## A target density of states near the Fermi level among crystals that contain yttrium

Among 12 crystals that contain yttrium, we seek one with a density of states near the Fermi level of 0.411 states/eV per atom within 0.020 states/eV per atom. The calculations use LDA as implemented in FLEUR, one candidate at a time. Before computing these properties, we relaxed each structure with r2SCAN.

The following table gives the known mean atomic mass for all candidates.

| candidate | structure | mean atomic mass (u) |
|---|---|---|
| Y3InP4 | Pm-3m | 63.2 |
| LiY2Pt | Heusler | 95.0 |
| YIn3 | Cu3Au type | 108.3 |
| YPt6B2 | P6/mmm | 142.3 |
| Y3TlP4 | Pm-3m | 74.4 |
| YHg2 | P6/mmm | 163.4 |
| YGa3 | Cu3Au type | 74.5 |
| YSe | rock salt | 83.9 |
| Y2AsTe2S | P-3m1 | 90.0 |
| YRh | CsCl type | 95.9 |
| YGe | Cmcm | 80.8 |
| YInP2 | P4/mmm | 66.4 |

Earlier results for crystals that contain yttrium show that a higher mean atomic mass mostly goes with a higher density of states near the Fermi level. This trend guides the choice of candidates. We start with Y2AsTe2S, which gives 0.868 states/eV per atom. The value lies above the target, so we move to a lower mean atomic mass. Y3InP4 has 63.2 u and gives 0.231 states/eV per atom. A straight line through the last two results puts the target at a mean atomic mass of about 70.8 u. Among the remaining candidates, Y3TlP4 comes nearest, at 74.4 u. It gives 0.268 states/eV per atom. Since the value is below the target, we try YSe, with a higher mean atomic mass of 83.9 u. This gives 0.519 states/eV per atom. We draw a straight line through the last two results. It places the target near a mean atomic mass of 79.8 u. The nearest remaining candidate, YGe at 80.8 u, gives 0.523 states/eV per atom. YGe departs from the expected trend. Its result lies further from the target. Other factors besides the mean atomic mass must matter. Since the value is above the target, we try YGa3, with a lower mean atomic mass of 74.5 u. This gives 0.413 states/eV per atom. The search is complete after six runs, as this crystal meets the target within the tolerance.